# Elastic constant C13 of crystals that contain indium and selection of a candidate

This search concerns 9 crystals that contain indium, of which one with an elastic constant C13 within 2.0 GPa of 114.8 GPa is to be found. Each candidate is evaluated separately in UPET with PET-OMat-S.

The following values of volume per atom were taken from earlier calculations on the candidates.

| candidate | structure | volume per atom (Å³) |
|---|---|---|
| AlInBN3 | P3m1 | 10.8 |
| Al2In3P5 | I-4m2 | 24.0 |
| Y3Sc3InN7 | R3m | 13.1 |
| InCo3PbS2 | R-3m | 16.5 |
| InAu2PdSn | P3m1 | 21.6 |
| InNi2Au2 | P3m1 | 16.3 |
| InCu2Au | P4/mmm | 15.8 |
| Ga3In2As4P | R3m | 25.5 |
| Y2ScInN4 | R-3m | 13.5 |

For crystals that contain indium, earlier results indicate that the elastic constant C13 is mostly lower where the volume per atom is larger. The candidates are chosen on this basis.

InAu2PdSn was calculated first and yielded 50.9 GPa. Being below the target, the result points to a smaller volume per atom. For AlInBN3 (volume per atom 10.8 Å³), the calculation gave 114.3 GPa. This is within the tolerance of the target, so this crystal is the one sought, and the search was ended after two runs.